We seek the thickness of a film with (110) faces at which SiSnC2 (I-42d) has a mean nearest-neighbour distance of 1.936 Å. A deviation of 0.002 Å is accepted. The mean nearest-neighbour distance is calculated with PBE, using VASP 6.6.1. The choice of setting is limited. A run can be made at 5, 6.7, 8.4 and 10.1 Å only.

The search starts at 5 Å, which gives 1.857 Å. The value from the first run is too low. That run used the outermost setting, so nothing lies further in that direction. We therefore turn to 6.7 Å, and obtain 1.914 Å.

The last step went the right way, but not far enough. The next run is at 8.4 Å, further on. It gives 1.931 Å. This moved toward the target but stopped short. A run further along, at 10.1 Å, gives 1.937 Å. This lies within the tolerance of the target, so the search ends.